Using r2SCAN+rVV10 in the unnamed code, I searched for the pressure at which the minimum direct gap of MgPbSeS (R3m) equals 2.78 eV, within a tolerance of 0.01 eV. Runs are possible only at the following settings: 0, 2, 4 and 6 GPa.

The first run, at 2 GPa, gave 2.70 eV. This value is too low. As one run does not show which way to go, I tried 4 GPa next, which gave 2.72 eV. Since the last step helped but did not go far enough, I continued to 6 GPa, which gave 2.79 eV. As this is within the tolerance, no further runs were needed. The search took three runs in total. An interpolation between the runs puts the setting for exactly 2.78 eV at about 5.71 GPa.

All runs referred to so far appear in the table below, in the sequence in which they were performed.

| pressure (GPa) | minimum direct gap (eV) |
|---|---|
| 2 | 2.70 |
| 4 | 2.72 |
| 6 | 2.79 |